## Finding the thickness of a film with (100) faces that gives Ga2InAs3 (Imm2) the right ionisation energy

This search looks for the thickness of a film with (100) faces that brings the ionisation energy of Ga2InAs3 (Imm2) to 5.19 eV, to within 0.01 eV, using r2SCAN+D3(BJ)-ATM in the unnamed code. Because runs can only be performed at 4.1, 6.1, 8.2 and 10.2 Å, the question comes down to choosing among these settings.

The first run, at 4.1 Å, gives 5.39 eV.

The search began at the edge of the range, where the result turned out too high. That narrowed the options to settings on one side only, and the following run, with 8.2 Å, gives 5.17 eV.

With the target caught between 4.1 Å and 8.2 Å, a run at 6.1 Å is the natural next step. It yields 5.19 eV.

The result sits close enough to the target to count as a hit, and the search finishes after three runs.

The following table brings all of the runs together, keeping the order in which they were done.

```
thickness (Å)  ionisation energy (eV)
4.1                              5.39
8.2                              5.17
6.1                              5.19
```